Target: a density of states near the Fermi level of 0.407 states/eV per atom ± 0.004 states/eV per atom for ZrTaSe4 (single layer). Setting varied: biaxial strain in its plane. Method: PBE in FLEUR MaX-R8.1. Runs are available only at 0, +0.8, +1.6 and +3.2 %.

We begin at 0 % and obtain 0.375 states/eV per atom. With the first run at an end of the range and its result too low, the remaining candidates lie on one side. +0.8 % is run next and gives 0.389 states/eV per atom. From the last two runs, a straight line places the target at roughly +1.83 %, so the nearest available setting, +1.6 %, is run next and gives 0.407 states/eV per atom. This meets the target of 0.407 states/eV per atom within the allowed deviation. No further runs are needed.